## The biaxial strain in the (0001) plane required for a chosen density in Al8Sb3AsP4 (R3m)

The problem is to find the biaxial strain in the (0001) plane at which the density of Al8Sb3AsP4 (R3m) reaches 3.554 g/cm³, within 0.010 g/cm³. Calculations with PET-OMAD-S in UPET are used to answer it. Runs may be carried out at -4.5, -3, -1.5 and 0 %, and at no other settings.

The first run, at 0 %, gives 3.409 g/cm³. Because stretching a crystal usually lowers its density, a result that is too low tells us on which side of the current setting to look. The next run uses -3 % and yields 3.556 g/cm³. This value is close enough to 3.554 g/cm³, and the search is complete after two runs. For reference, interpolation between the runs gives about -2.96 % as the setting for exactly 3.554 g/cm³.